# Status of the search among crystals that contain gallium for a wanted minimum direct gap

My aim is a crystal among 12 crystals that contain gallium with a minimum direct gap of 1.0 eV, give or take 0.1 eV. I run optB88-vdW calculations in VASP for one candidate after another. For the structures I used geometries previously relaxed with r2SCAN.

The candidates are listed below with their known values of mean atomic mass.

| candidate | structure | mean atomic mass (u) |
|---|---|---|
| GaBO3 | R-3c | 25.7 |
| Sc2AlGaO6 | Cm | 28.3 |
| LaGa2BiO6 | I-42m | 58.3 |
| Zn2GaAgTe4 | I-42m | 102.3 |
| ScGaO3 | Cm | 32.5 |
| GaAlN2 | P-4m2 | 31.2 |
| Ga2HgSe4 | I-4 | 93.7 |
| Al2Ga2SiO8 | C2/m | 26.9 |
| Al7GaP8 | Pm | 31.6 |
| Al2GaIn2Sb5 | Cm | 96.2 |
| Ga3In2P5 | I-4m2 | 59.4 |
| Sc2AlGaSe6 | Cm | 66.0 |

Earlier results for crystals that contain gallium indicate that the minimum direct gap tends to be smaller when the mean atomic mass is higher, so I chose candidates with this in mind.

I started with ScGaO3. Its minimum direct gap comes out as 3.0 eV. Since the result is too high, I moved to Sc2AlGaSe6, whose mean atomic mass is higher at 66.0 u. The result is 0.5 eV. Drawing a straight line through the two latest results suggests a mean atomic mass of roughly 59.3 u. The closest remaining crystal is Ga3In2P5, at 59.4 u, which yields 0.9 eV. This crystal meets the target of 1.0 eV, and I stopped the search here.